Screening crystals of space group I-4m2 that contain germanium for a given elastic constant C33

Which of 10 crystals of space group I-4m2 that contain germanium has an elastic constant C33 of 120.8 GPa, within 10.0 GPa? To answer this, candidates are calculated one after another using PBEsol in Quantum ESPRESSO 7.5.

The candidates and their formation energy, as obtained in earlier calculations, are tabulated below.

```
candidate   formation energy (eV/atom)
LaNbGe2O8                        -2.31
LaNbSiGeO8                       -2.58
SiGeSn2O8                        -1.88
ZrGeO4                           -2.53
Ti2SiGeO8                        -2.59
ZrHfSiGeO8                       -2.94
PdSiGe                           -0.02
SiGe9                             0.01
PdPtGe                           -0.45
ZrSiGeSnO8                       -2.41
```

Earlier results for crystals of space group I-4m2 that contain germanium show that those with a higher formation energy mostly have a lower elastic constant C33, and this guides the choice of candidates.

ZrGeO4 is taken first, and its elastic constant C33 is 256.5 GPa. The result lies above the target. The next choice, SiGeSn2O8, has a higher formation energy of -1.88 eV/atom and gives 424.3 GPa. SiGeSn2O8 does not follow the expected trend: its result is further from the target. The formation energy alone is therefore not a reliable guide, and the search carries on. Since the result is above the target, SiGe9 is chosen next for its higher formation energy of 0.01 eV/atom. Its result is 120.0 GPa. With this the search is complete after three runs: this is the crystal required.